**Biaxial strain in the (0001) plane at which GaIn4Sb2P3 (R3m) attains the wanted volume per atom**

The biaxial strain in the (0001) plane at which the volume per atom of GaIn4Sb2P3 (R3m) reaches 28.4 Å³ within 0.1 Å³ is sought. It is determined by PBEsol calculations with VASP. Only -1.5, -0.75, 0, +0.75 and +1.5 % are supported as settings for new runs.

The first run, at 0 %, gives 27.8 Å³. It is known that stretching a crystal usually gives it more volume. With the current value too low, +0.75 % was therefore chosen next, and 28.1 Å³ was obtained. The linear estimate based on the last two runs is +1.50 %. Taking the nearest available setting, +1.5 %, yields 28.4 Å³. The target of 28.4 Å³ is thus met within the tolerance, and the search is concluded after three runs.